The task is to pick out, among 11 crystals that contain gallium, one with a maximum zone-centre phonon frequency without LO shift of 381 cm⁻¹, within 30 cm⁻¹. Each candidate is calculated in turn with PBEsol in the unnamed code.

For every candidate, the mean nearest-neighbour distance is known from previous calculations, as the following table shows.

| candidate | structure | mean nearest-neighbour distance (Å) |
|---|---|---|
| Sc6GaN7 | C2/m | 2.20 |
| GaBP2 | Ima2 | 2.08 |
| Al2GaInBN5 | R3m | 1.82 |
| Ba2Sc3GaO8 | P3 | 2.03 |
| Ti2GaCu | P4/mmm | 2.68 |
| Ga6SbAs5 | P3m1 | 2.46 |
| BaGa2 | P6/mmm | 2.87 |
| K2GaBO4 | F-43m | 1.93 |
| LaGaAu | P6_3/mmc | 2.85 |
| MgAlGaSe4 | I-4 | 2.43 |
| Al5Ga3As4N4 | Cm | 1.96 |

The choice is guided by a trend seen in earlier results for crystals that contain gallium: those with a larger mean nearest-neighbour distance mostly have a lower maximum zone-centre phonon frequency without LO shift. To start with, Ga6SbAs5 is calculated and gives 266 cm⁻¹. The value lies below the target. A smaller mean nearest-neighbour distance is needed, and MgAlGaSe4, with 2.43 Å, gives 363 cm⁻¹. This result is close enough to the target of 381 cm⁻¹, which makes this crystal the one sought.